## Maximum zone-centre phonon frequency without LO shift of BN (Fmm2) as a function of biaxial strain in the (010) plane

For BN (Fmm2), the biaxial strain in the (010) plane is to be found at which the maximum zone-centre phonon frequency without LO shift equals 1553 cm⁻¹ to within 10 cm⁻¹. The question is answered by calculations with LDA, using SIESTA 5.4.2. No settings other than -2.4, -1.2, 0, +1.2 and +2.4 % were considered in the calculations.

The first run, at 0 %, gives 1419 cm⁻¹. The result lies below the target. To find the direction, a second run is performed at −1.2 %, which yields 1488 cm⁻¹.

By a linear estimate from the last two runs, the target lies at about −2.3 %. The run is made at the nearest available setting, −2.4 %, and gives 1559 cm⁻¹. This value lies within the tolerance, so the search was concluded after three runs.